Search for the share of Zr replaced by Pt that gives Zr3Se2S4 (single layer) the wanted film height

Using VASP 6.6.1 with r2SCAN, a series of runs for Zr3Se2S4 (single layer) was made to locate the share of Zr replaced by Pt that gives a film height of 3.13 Å to within 0.02 Å. Only the settings 0, 33.3, 66.7 and 100 % were accessible in the calculations.

Starting at 100 %, the calculation yields 2.74 Å.

The first run was made at one end of the available range, and its result was too low. Only settings on one side of it therefore remain, and the next run uses 66.7 %, which gives 2.91 Å.

From a straight line through the two most recent results, the target should be met at roughly 24 %. At 33.3 %, the nearest available setting, the result is 3.12 Å.

The result meets the target of 3.13 Å within the tolerance, which ends the search.